For Ba2N (R-3m), which pressure gives a volume per atom of 33.87 Å³, within 0.10 Å³? I find out by running r2SCAN+rVV10 calculations in the unnamed code. For this exercise, runs are possible at 0, 0.5, 1 and 2 GPa only.

I start at 0 GPa and get 34.69 Å³.

With the value too high, I look at what we know: pressure lowers the volume per atom. This points me to 0.5 GPa, and that run gives 33.89 Å³.

This meets the target of 33.87 Å³ within the tolerance, and the search stops.